Finding the share of Na replaced by Li that gives Na4AgBr2Cl3 (Immm) a chosen lattice parameter b

Which share of Na replaced by Li gives Na4AgBr2Cl3 (Immm) a lattice parameter b of 5.590 Å? A deviation of up to 0.008 Å is accepted. The lattice parameter b is calculated with PET-MAD-S 1.6 in UPET. Runs are possible only at 0, 25, 50, 75 and 100 %.

Start at 50 %. This gives 5.615 Å. The value is too high. One run cannot tell the direction. We try 25 % next and get 5.653 Å. The linear estimate from the last two runs is about 66 %. We take 75 %, the nearest available, and obtain 5.574 Å. No setting meets the target of 5.590 Å. The neighbouring settings 50 % and 75 % bracket it, but neither result is within the tolerance. The closer one is 75 %, with 5.574 Å. A straight line between the two results reaches 5.590 Å at about 65 %.